Among 10 crystals of space group I-4m2 that contain silicon, we search for one with a density of states near the Fermi level of 0.410 states/eV per atom, within 0.030 states/eV per atom, calculating each candidate in turn with LDA in Quantum ESPRESSO 7.5. A prior relaxation with PBEsol fixes the crystal structures used here. The following table gives the known mean atomic mass of each candidate.

| candidate | mean atomic mass (u) |
|---|---|
| Si5Ge2C3 | 32 |
| InSi | 71 |
| CoNi2Pd3Si3 | 64 |
| TiSi | 38 |
| Si4C | 25 |
| SiGe | 50 |
| Si5C | 25 |
| GaSi | 49 |
| HfCoNiSi2 | 70 |
| CoNi2Ir3Si3 | 93 |

Earlier data on crystals of space group I-4m2 that contain silicon suggest that the mean atomic mass and the density of states near the Fermi level rise together: a higher mean atomic mass mostly comes with a higher density of states near the Fermi level. The choice of candidates follows this. The search starts with HfCoNiSi2. Its density of states near the Fermi level is 0.754 states/eV per atom. Too high. We turn to GaSi, whose mean atomic mass is lower at 49 u, and obtain 0.431 states/eV per atom. This crystal fits the target, and the search finishes after two runs.